This search looked for the biaxial strain in the (10-10) plane at which AuPd (R-3m) had a volume per atom of 15.941 Å³, within 0.020 Å³. All runs used PBEsol in VASP. The available settings were 0, +0.75, +1.5 and +2.25 %, and no runs were made at other values.

Starting at +0.75 %, the calculation returned 15.828 Å³. The next setting followed from physics: stretching a crystal usually gives it more volume. As the value was too low, we ran +1.5 %, which gave 15.933 Å³. With this result inside the tolerance, the search was complete after two runs.